Search over biaxial strain in the (0001) plane for ZrSiC2 (P3m1). Goal: band gap = 1.516 eV within 0.020 eV. Runs: HSE06, VASP 6.6.1. Relaxation was done separately, with PBEsol. Runs are available only at -2, -1, 0, +1 and +2 %.

Initial setting +1 %, result 1.417 eV. Value too low. Probe at 0 % to find the direction: 1.325 eV. A line through the last two results gives about +2.1 %. Nearest setting is +2 %, result 1.528 eV. This is within the tolerance around the target of 1.516 eV, so the search ends here after three runs.